## The share of Sn replaced by Sr that gives SnTe (rock salt) a chosen density

This entry records a search for the share of Sn replaced by Sr at which SnTe (rock salt) attains a density of 5.8 g/cm³ to within 0.1 g/cm³, using LDA in Quantum ESPRESSO. For this question the available runs cover 0, 25, 50, 75 and 100 % only.

A first calculation at 0 % returns 6.8 g/cm³. Too high at the extreme setting, so the next run moves inward. At 50 % the result is 5.8 g/cm³. The search ends here, since 5.8 g/cm³ at 50 % is within the tolerance. It took two runs.